Selecting one of the crystals of space group P3m1 that contain sulfur by its minimum direct gap

The aim is to find, among 10 crystals of space group P3m1 that contain sulfur, a crystal whose minimum direct gap is 2.511 eV within 0.060 eV. Each candidate is calculated in turn with SCAN in VASP 6.6.1. The crystal structures had been relaxed beforehand with a different method, PBEsol.

The candidates and their known mean atomic masses are listed below.

| candidate | mean atomic mass (u) |
|---|---|
| MgCdS2 | 50 |
| Zn5PbS6 | 61 |
| Sn4TeSe4S3 | 85 |
| Pb2SeS | 131 |
| Na3LiS4 | 26 |
| Mg2TeS | 52 |
| Cd5PbS6 | 80 |
| LaYS3 | 65 |
| Mg6SeS5 | 32 |
| Al2CS | 25 |

Earlier results are available for crystals of space group P3m1 that contain sulfur. They show that the minimum direct gap mostly falls as the mean atomic mass rises, so a higher mean atomic mass points to a smaller minimum direct gap. This guides the selection. Candidate 1 is Mg6SeS5. Its minimum direct gap is 3.422 eV. The value lies above the target. The next choice is LaYS3, with a higher mean atomic mass of 65 u. It gives 2.522 eV. This value is within the tolerance. The search ends with this crystal, after two runs.